For AlP (zinc blende), we search for the biaxial strain in the (110) plane at which the maximum zone-centre phonon frequency without LO shift equals 379.92 cm⁻¹ within 1.00 cm⁻¹. All runs use GFN1-xTB in tblite 0.8.0. The set of possible settings consists of -1.6, -0.8, 0, +0.8 and +1.6 % and nothing in between.

We start at 0 % and obtain 369.34 cm⁻¹. That is too low, and one run does not show which way to go, so we try +0.8 %. It gives 364.77 cm⁻¹.

A linear estimate puts the target at about −1.85 %. The closest available setting is −1.6 %, which yields 390.50 cm⁻¹. Through the last two results, a straight line hits the target near −0.61 %. At −0.8 %, the nearest setting we can use, we get 380.15 cm⁻¹. With this run the target 379.92 cm⁻¹ is met within the tolerance. The search is complete after four runs.